### Which biaxial strain in the (001) plane puts the density of Ge2CO6 (C2) where we want it

At what biaxial strain in the (001) plane does Ge2CO6 (C2) reach a density of 4.04 g/cm³, to within 0.01 g/cm³? Calculations with SevenNet-l3i5+D3(BJ) in SevenNet can settle this. Only the following settings are available for the runs: -1.6, -0.8, 0, +0.8 and +1.6 %.

At −1.6 % the result is 4.20 g/cm³. At this point the result is too high. The physics helps here: stretching a crystal usually lowers its density. So −0.8 % is the sensible next step, and it returns 4.16 g/cm³.

From the last two results, a straight line hits the target at roughly +1.60 %. The nearest setting, +1.6 %, gives 4.04 g/cm³. That meets the target within the tolerance, and the search ends here.

The table below lists every run from above in the order it was carried out.

```
strain (%)  density (g/cm³)
−1.6                   4.20
−0.8                   4.16
1.6                    4.04
```